We search 8 crystals of four elements for a transverse speed of sound of 3.3 km/s, within 0.1 km/s, using SevenNet-0+D3(BJ) calculations in SevenNet 0.13.0, one candidate after another. From earlier calculations, the mean nearest-neighbour distance is already known for each candidate:

| candidate | structure | mean nearest-neighbour distance (Å) |
|---|---|---|
| MgCdSn2O6 | R3 | 2.079 |
| TaNbGa2O8 | Cm | 1.903 |
| AlInCu2O4 | C2/m | 1.901 |
| GaBP2O8 | P-4 | 1.542 |
| AlGaIn2S6 | P-6m2 | 2.431 |
| La3YZr4O14 | R-3m | 2.163 |
| Li3PSeS3 | Cm | 2.199 |
| YScTa2O8 | P2 | 1.976 |

Among crystals of four elements, earlier results show that a larger mean nearest-neighbour distance mostly goes with a lower transverse speed of sound. We use this to choose the next candidate.

As a first candidate, MgCdSn2O6 gives 2.9 km/s.

That is too low, so the next candidate should have a smaller mean nearest-neighbour distance: TaNbGa2O8, with 1.903 Å. It gives 3.1 km/s.

With the value below the target, AlInCu2O4 is chosen for its smaller mean nearest-neighbour distance of 1.901 Å. It yields 2.8 km/s.

Contrary to the rule of thumb, the result for AlInCu2O4 lies further from the target, which shows that mean nearest-neighbour distance is not all that matters. We carry on. With the value below the target, GaBP2O8 is chosen for its smaller mean nearest-neighbour distance of 1.542 Å. It yields 3.3 km/s.

Since the result lies within the tolerance, the search is over and this crystal is the one sought.